At which pressure does the effective hole mass of WMoS4 (C2/m) reach 0.61 mₑ, within 0.01 mₑ? Calculations with r2SCAN+rVV10 in the unnamed code answer this. We use crystal structures that PBE+D3(BJ) relaxed beforehand. Only the settings 0, 1.5, 3 and 6 GPa are available for a run, and the search stays within them.

A first run at 0 GPa returns 0.65 mₑ. The search starts at the end of the available range, but the value there is too high. As a result, every remaining candidate lies on one side, and 3 GPa comes next. It yields 0.57 mₑ. The last two runs, joined by a straight line, point to about 1.5 GPa. At 1.5 GPa, the nearest available setting, we find 0.60 mₑ. This lies within the tolerance, so the search stops after three runs.

We now gather the runs described so far into one table, keeping the order in which they are carried out.

```json
[
  {"pressure (GPa)": 0, "hole mass (mₑ)": 0.65},
  {"pressure (GPa)": 3, "hole mass (mₑ)": 0.57},
  {"pressure (GPa)": 1.5, "hole mass (mₑ)": 0.60}
]
```